## Exercise: searching films with (110) faces for a wanted surface energy

We have 14 films with (110) faces. We look for one with a surface energy of 1.183 J/m², within 0.020 J/m². Each candidate is calculated separately with Stillinger-Weber, using LAMMPS 22 Jul 2025.

Earlier calculations give the mean nearest-neighbour distance of each candidate. They are listed below.

```json
[
  {"candidate": "HgS(110)", "crystal structure": "zinc blende", "film": "22.9 Å", "mean nearest-neighbour distance (Å)": 2.54},
  {"candidate": "CdTe(110)", "crystal structure": "zinc blende", "film": "11.4 Å", "mean nearest-neighbour distance (Å)": 2.82},
  {"candidate": "ZnS(110)", "crystal structure": "zinc blende", "film": "17.0 Å", "mean nearest-neighbour distance (Å)": 2.34},
  {"candidate": "ZnTe(110)", "crystal structure": "zinc blende", "film": "17.1 Å", "mean nearest-neighbour distance (Å)": 2.64},
  {"candidate": "CdZnS2(110)", "crystal structure": "I-42d", "film": "7.9 Å", "mean nearest-neighbour distance (Å)": 2.40},
  {"candidate": "HgZnTe2(110)", "crystal structure": "I-42d", "film": "6.7 Å", "mean nearest-neighbour distance (Å)": 2.68},
  {"candidate": "Cd3SeS2(110)", "crystal structure": "Cmc2_1", "film": "18.8 Å", "mean nearest-neighbour distance (Å)": 2.54},
  {"candidate": "HgTe(110)", "crystal structure": "zinc blende", "film": "13.8 Å", "mean nearest-neighbour distance (Å)": 2.80},
  {"candidate": "Zn2CdS3(110)", "crystal structure": "Cmc2_1", "film": "5.8 Å", "mean nearest-neighbour distance (Å)": 2.38},
  {"candidate": "ZnSe(110)", "crystal structure": "zinc blende", "film": "6.1 Å", "mean nearest-neighbour distance (Å)": 2.46},
  {"candidate": "Cd2SeS(110)", "crystal structure": "I-42d", "film": "8.4 Å", "mean nearest-neighbour distance (Å)": 2.55},
  {"candidate": "CdS(110)", "crystal structure": "zinc blende", "film": "16.5 Å", "mean nearest-neighbour distance (Å)": 2.53},
  {"candidate": "HgSe(110)", "crystal structure": "zinc blende", "film": "10.9 Å", "mean nearest-neighbour distance (Å)": 2.63},
  {"candidate": "CdSe(110)", "crystal structure": "zinc blende", "film": "10.9 Å", "mean nearest-neighbour distance (Å)": 2.62}
]
```

Among films with (110) faces, a larger mean nearest-neighbour distance mostly goes with a lower surface energy. This is known from earlier results, and it guides our choice. The first candidate is CdZnS2(110). Its surface energy comes out as 1.032 J/m². This is too low. So we pick a crystal with a smaller mean nearest-neighbour distance: ZnS(110), with 2.34 Å. It gives 1.192 J/m². So this is the crystal we wanted. The search took two runs.